### Search over pressure for a target mean nearest-neighbour distance of AlGaNi6 (P4/mmm)

The aim was to find the pressure at which the mean nearest-neighbour distance of AlGaNi6 (P4/mmm) reached 2.473 Å, within 0.001 Å. This was answered with PBEsol calculations in VASP 6.6.1. Only the settings 0, 1.5, 3 and 4.5 GPa were available for the runs.

A first run at 1.5 GPa gave 2.484 Å.

Because pressure usually brings the atoms closer together and the value so far was too high, the setting 4.5 GPa was tried next. It gave 2.472 Å.

At 4.5 GPa, with 2.472 Å, the target was met after two runs.

Interpolated between the runs, exactly 2.473 Å would have been reached at about 4.25 GPa.